Among 15 crystals of space group R3m that contain selenium, a crystal with a density of 6.01 g/cm³, within 0.10 g/cm³, was sought. Candidates were calculated one after another with PET-OMAD-S in UPET 0.3.1. The following table lists the known mean atomic mass of each candidate.

| candidate | mean atomic mass (u) |
|---|---|
| MgHgTeSe | 107.87 |
| Mg5Hg3Se4S4 | 72.96 |
| CdHgTeSe | 129.89 |
| MgCd4Se5 | 86.88 |
| SnPb4Te4Se | 153.69 |
| Cd2SeS | 83.96 |
| Cd5Se2S3 | 81.62 |
| Zn3Cd3HgSe7 | 91.91 |
| ZnCd4Se5 | 90.99 |
| MgCdSe2 | 73.66 |
| Mg2Zn3SeS4 | 45.20 |
| AgSbTeSe | 109.05 |
| NbAu3Se3S | 119.10 |
| AuSbTeSe | 131.33 |
| Tl3SbSe3 | 138.83 |

For crystals of space group R3m that contain selenium, a higher mean atomic mass had mostly coincided with a higher density in earlier results, so candidates were selected with this in mind. The search began with Cd5Se2S3, which gave 5.20 g/cm³. To bring the value up, the search moved to a higher mean atomic mass: Zn3Cd3HgSe7, with 91.91 u, gave 5.94 g/cm³. This was the crystal that had been sought, and the search ended there.